### The band gap of GaP (zinc blende) as a function of pressure: locating the target

We want the pressure at which the band gap of GaP (zinc blende) comes to 1.29 eV, give or take 0.01 eV, and we are finding it with PBEsol in VASP. We can carry out the calculations at 0, 2, 4 and 8 GPa, and at no other settings.

The first run, at 0 GPa, gives 1.46 eV. A value that is too high from the very end of the range narrows things down to one side. Our next run therefore used 2 GPa, and it returned 1.41 eV. The linear estimate from the two most recent runs is about 6.8 GPa, so we went to the nearest available setting, 8 GPa. That gives 1.30 eV. That result falls inside the tolerance, which completes the search.